### Which of the crystals that contain titanium reaches a target volume per atom

Using r2SCAN in VASP 6.6.1, we calculate the volume per atom of 11 crystals that contain titanium one after another until one reaches 17.50 Å³ within 0.20 Å³.

We list the known mean atomic mass of all candidates below.

| candidate | structure | mean atomic mass (u) |
|---|---|---|
| BaTiO3 | cubic perovskite | 47 |
| Ca3Ti | Pm-3n | 42 |
| Ti2AlC | P6_3/mmc | 34 |
| TiAu | WC type | 122 |
| Ti3Al | Fm-3m | 43 |
| TiAl | R-3m | 37 |
| Ti2O | CdI2 type | 37 |
| Ti3O5 | C2/m | 28 |
| TiAs | P6_3/mmc | 61 |
| Y2Ti2O7 | Fd-3m | 35 |
| TiRh | CsCl type | 75 |

Among crystals that contain titanium, a higher mean atomic mass mostly goes with a larger volume per atom in earlier results. We use this trend to choose the next candidate. We start with Ti3Al, whose volume per atom comes out at 16.62 Å³. This is too low, so we turn to a crystal with a higher mean atomic mass: TiAs, with 61 u, gives 17.31 Å³. With this result, the search finds the crystal that matches the target of 17.50 Å³.